Which share of Si replaced by Ge gives SiO2 (P6_322) an effective hole mass of 2.190 mₑ, to within 0.040 mₑ? This is determined by calculations with r2SCAN+rVV10 in VASP. Geometries were taken from a prior relaxation with PBE. Only the settings 0, 25, 50, 75 and 100 % are available for runs.

The search begins at 75 %, which gives 2.401 mₑ. This is above the target. One run does not show which way to go, so a second run is made at 25 %. It gives 1.931 mₑ.

The last two results, joined by a straight line, reach the target at about 53 %. At 50 %, the nearest available setting, the result is 2.165 mₑ. This is within the tolerance, and the search ends after three runs.